The task was to identify which of 8 point defects in crystals that contain gallium has a maximum gap near the Fermi level of 1.182 eV within 0.020 eV. The maximum gap near the Fermi level was computed successively for individual candidates with PBE in ABINIT 10.8.3. The following table gives the change in volume per atom of the candidates, taken from earlier calculations.

```
candidate   crystal structure                      defect  change in volume (%)
Al5GaN6                    Cm                     16.7% C                  2.62
GaAlN2                   P3m1                     12.5% C                  1.42
Al2GaInP4               P-4m2                    6.25% Bi                  2.85
GaBP2                   P-4m2  Zn-doped, cell of 32 atoms                 −0.61
AlGa3As2P2               Pmm2                    16.7% Cd                  2.43
Ga3AlN4                    Pm                       25% C                  3.48
MgAlGaO4                  R3m                       25% N                  3.42
Al2GaInN4                 R3m  Sn-doped, cell of 32 atoms                  0.45
```

For point defects in crystals that contain gallium, earlier results indicate that the maximum gap near the Fermi level is mostly larger where the change in volume per atom is larger. The search made use of this relation. The calculation for Zn-doped GaBP2, taken first, gives 0.244 eV. To raise the result, we selected a crystal with a larger change in volume per atom: GaAlN2 with 12.5% C, at 1.42 %. Its calculation yields 1.138 eV. Since the result is too low, AlGa3As2P2 with 16.7% Cd, whose change in volume per atom is larger at 2.43 %, was calculated next, giving 0.775 eV. The result for AlGa3As2P2 with 16.7% Cd runs counter to the rule of thumb, and the change in volume per atom therefore cannot be the only consideration. As the result falls short of the target, we turned to a crystal with a larger change in volume per atom, namely MgAlGaO4 with 25% N (3.42 %), which yields 1.169 eV. As this value matches the target within the tolerance, the search ends with this crystal, after four runs in total.